This search runs through 14 crystals that contain gallium one by one. It stops at a formation energy of -0.773 eV/atom, within 0.100 eV/atom. All calculations use PBEsol in SIESTA.

The mean atomic mass of all candidates is already at hand:

| candidate | structure | mean atomic mass (u) |
|---|---|---|
| SrLiGaP2 | I-4m2 | 45.25 |
| Ga4Ni3Pt | Cmmm | 81.26 |
| GaSb3As4 | R3m | 91.84 |
| ScGaO3 | R-3 | 32.54 |
| TiMnGa2 | Cmmm | 60.56 |
| Sc2GaInN4 | P3m1 | 41.31 |
| VGaSb | P3_112 | 80.81 |
| Sc2GaInO6 | P-6m2 | 37.04 |
| AlGaIn2O6 | Cm | 42.23 |
| GaAlN2 | P-4m2 | 31.18 |
| YGa2N3 | Cmc2_1 | 45.06 |
| Al5Ga2 | C2/m | 39.19 |
| Sr2TaGaO6 | P4/mcc | 52.19 |
| AlGa2N3 | Cm | 34.74 |

Earlier results cover crystals that contain gallium. In these, the formation energy is mostly higher where the mean atomic mass is higher. The search uses this as a guide. Candidate one is GaAlN2. Result: -1.194 eV/atom. Too low. Sc2GaInO6, with a higher mean atomic mass of 37.04 u, comes next. It yields -2.668 eV/atom. The rule of thumb fails for Sc2GaInO6. The result moved away from the target. The mean atomic mass is only a partial guide. Since the value is below the target, the next choice is Ga4Ni3Pt, whose mean atomic mass is higher at 81.26 u. The result is -0.407 eV/atom. A straight line through the last two results puts the target at a mean atomic mass of about 74.10 u. Of the remaining candidates, VGaSb comes nearest, at 80.81 u. It gives -0.048 eV/atom. The result for VGaSb moved away from the target. This goes against the rule of thumb. The mean atomic mass alone does not decide the outcome. With the result too high, TiMnGa2 is selected for its lower mean atomic mass (60.56 u). Its calculated value is -0.309 eV/atom. Too high. SrLiGaP2, with a lower mean atomic mass of 45.25 u, comes next. It yields -0.816 eV/atom. This is the crystal that was looked for. The search took six runs.